Among 13 crystals of space group Fd-3m, I looked for one with a band gap of 2.074 eV within 0.100 eV, calculating the band gap with LDA in SIESTA for one candidate at a time.

From earlier calculations, I compiled the mean nearest-neighbour distance of all candidates, as listed below.

| candidate | mean nearest-neighbour distance (Å) |
|---|---|
| Si3N4 | 1.798 |
| RbAlO2 | 2.117 |
| TiO2 | 1.795 |
| KAlO2 | 2.108 |
| AlCu | 2.561 |
| WMo | 2.710 |
| CsAlO2 | 2.136 |
| LiCd | 2.801 |
| Bi2O3 | 2.172 |
| AlAu | 2.778 |
| Co3S4 | 2.117 |
| Cu3S4 | 2.238 |
| Zr3N4 | 2.113 |

The choice of candidates was guided by earlier results for crystals of space group Fd-3m, in which a larger mean nearest-neighbour distance was mostly accompanied by a smaller band gap. I started the search with TiO2, whose band gap came out as 3.306 eV. The value exceeds the target. I therefore chose a candidate with a larger mean nearest-neighbour distance, namely KAlO2 (2.108 Å), and obtained 2.940 eV. That is too high. Moving to a larger mean nearest-neighbour distance, I calculated Cu3S4, whose mean nearest-neighbour distance is 2.238 Å, and found 0.000 eV. Drawing a straight line through the two most recent points, I expect the target at a mean nearest-neighbour distance of roughly 2.146 Å. I therefore calculated CsAlO2, whose mean nearest-neighbour distance of 2.136 Å is the closest left, and obtained 4.633 eV. A straight line through the last two results puts the target at a mean nearest-neighbour distance of about 2.192 Å. Of the remaining candidates, Bi2O3 comes closest, at 2.172 Å, and it gave 2.137 eV. This agrees with 2.074 eV within the tolerance, so no further candidates needed to be examined.